The question is which of 14 point defects in crystals that contain mercury has a change in volume per atom of −1.8 %, within 0.1 %. The change in volume per atom is calculated with PBEsol in VASP, one candidate at a time. The following table gives, for each candidate, the distance to the site's neighbours obtained in earlier calculations.

```
candidate     crystal structure                                             defect  mean distance to neighbours (Å)
CdHg2Te2Se                 P3m1                         Sb-doped, cell of 24 atoms                             2.72
Hg6Si2O7                   C2/m                         Zn-doped, cell of 30 atoms                             1.93
ZnHgS2                       P2                                            8.33% I                             2.91
In3Ag3Hg2Te8                P-4                         Cd-doped, cell of 32 atoms                             2.81
MgHgS2                      R3m  12.5% N, +1.5% biaxial strain in the (0001) plane                             2.12
Hg2AsI                      R3m                         Ge-doped, cell of 28 atoms                             2.56
Hg5Te4S                    Imm2                                             25% Bi                             2.84
Mg2Cd2HgTe5                 R3m                                             25% Sb                             3.07
Li4NiHg2Sn                  R3m                         Co-doped, cell of 32 atoms                             2.66
ZnHg4Se5                    R3m                                             25% Ga                             2.53
MgZn3Hg2Te6                  Cm                                           8.33% As                             2.53
CuAgHgGeTe4                 I-4                         Cd-doped, cell of 40 atoms                             2.83
Hg4Te3Se                  P-43m                          S-doped, cell of 32 atoms                             2.60
Cd2HgTeS2                  P3m1                          P-doped, cell of 24 atoms                             2.46
```

For point defects in crystals that contain mercury, earlier results show that a larger distance to the site's neighbours mostly goes with a larger change in volume per atom, and this guides the choice.

The calculation for Hg5Te4S with 25% Bi, taken first, yields 0.9 %.

Too high. Moving to a smaller distance to the site's neighbours, the next candidate is ZnHg4Se5 with 25% Ga (2.53 Å), which gives −1.8 %.

This crystal matches the target, and the search ends here.